## Exercise: the volume per atom of FeNi (P4/mmm) as a function of the pressure

Suppose we need FeNi (P4/mmm) with a volume per atom of 10.63 Å³, within 0.02 Å³. Which pressure achieves this? Calculations with PBEsol in VASP will tell. Calculations are available only at the following settings: 0, 2, 4 and 8 GPa.

We begin at 0 GPa and obtain 10.74 Å³. So far the result is too high. We know that pressure lowers the volume per atom. Following that, the next run uses 2 GPa and yields 10.64 Å³. We have reached the target of 10.63 Å³ within the tolerance, so we stop.